Finding a crystal with a target effective electron mass among crystals that contain tantalum

The task: find, among 12 crystals that contain tantalum, a crystal whose effective electron mass comes within 0.04 mₑ of 0.47 mₑ. SIESTA computes one candidate after the other with PBEsol. The structures come from an earlier relaxation with PBE.

From earlier calculations, the minimum direct gap of each candidate is known. The values are as follows.

| candidate | structure | minimum direct gap (eV) |
|---|---|---|
| Ta3NbO10 | Pmm2 | 2.34 |
| TaAlSi2O8 | I-4m2 | 4.05 |
| Ba2TaBiO6 | R-3 | 2.59 |
| ScTaO4 | P2_1/c | 3.59 |
| Sr2TaAlO6 | P4/mmm | 1.60 |
| Li2TaNbO6 | R-3 | 2.84 |
| YTaO4 | P2_1/c | 3.75 |
| Ba2TaAlO6 | P4/mmm | 1.27 |
| Ta2O5 | Pmmn | 2.83 |
| Ta3N5 | Cmcm | 1.37 |
| TaNbO5 | Pmm2 | 2.17 |
| LiTa2AgO6 | Cmmm | 1.51 |

Earlier results for crystals that contain tantalum show that those with a larger minimum direct gap mostly have a larger effective electron mass as well. This trend guides the choice of candidates.

First up is Li2TaNbO6, yielding 0.60 mₑ. That is too high, so we pick a crystal with a smaller minimum direct gap: Ba2TaBiO6, with 2.59 eV. It gives 0.47 mₑ. That matches the target of 0.47 mₑ, and the search ends after two runs.